The aim is to find which of 13 crystals that contain calcium has a band gap of 8.10 eV within 0.20 eV. Calculations with HSE06 in the unnamed plane-wave code treat the candidates one after the other.

The table below lists the mean atomic mass, which we know in advance for all candidates.

```
candidate           mean atomic mass (u)
Ca2SF2 (P-3m1)                      30.0
BaSrCa2Sb2O (Imm2)                  80.7
SrCaO2 (P4/mmm)                     39.9
CaHf2PbO6 (Imm2)                    70.0
CaAu2Sn2 (C2/m)                    134.3
CaSiAs2 (I-42d)                     54.5
Ca2AlAgTe4 (I-42m)                  90.7
CaSnF6 (Fm-3m)                      34.1
Ca3GeO (Pm-3m)                      41.8
CaPb2 (Pnma)                       151.5
SrCa5Li3Pt3 (Cm)                    74.5
CaZn5Te6 (P-31m)                    94.4
CaTiO3 (R-3)                        27.2
```

The choice of candidates follows a trend seen in earlier results for crystals that contain calcium. In these, a higher mean atomic mass usually comes with a smaller band gap.

The search begins with CaPb2, which yields 0.00 eV.

This is too low, so we turn to a crystal with a lower mean atomic mass: CaSnF6, with a mean atomic mass of 34.1 u, gives 8.10 eV.

With this result inside the tolerance, the search identifies this crystal and concludes after two runs.